Aim: among 8 sheets that contain gallium, find one with an ionisation energy of 5.1 eV (tolerance 0.1 eV). Each candidate is calculated in turn with LDA, using SIESTA. All crystal structures had first been relaxed with PBE+D3(BJ). From previous calculations, the band gap of each candidate is as follows.

| candidate | form | band gap (eV) |
|---|---|---|
| GaTe | 4 layers | 0.379 |
| GaSe | 2 layers | 1.376 |
| GaGeTe | 2 layers | 0.429 |
| Ga8Se7S | single layer | 2.009 |
| GaS | 4 layers | 1.641 |
| Ga3Te2Se | 2 layers | 1.287 |
| Ga4Te2SeS | single layer | 1.516 |
| Ga3Se2S | single layer | 2.096 |

Within sheets that contain gallium, earlier results suggest that a larger band gap mostly means a higher ionisation energy. Candidates picked with that in mind. Began with Ga4Te2SeS and got 5.7 eV. That is above the target. Moved to a smaller band gap with GaGeTe, at 0.429 eV. Result: 4.7 eV. Too low, so next a crystal with a larger band gap: Ga3Te2Se (band gap 1.287 eV), which gives 5.1 eV. This crystal meets the target of 5.1 eV. Search ended after three runs.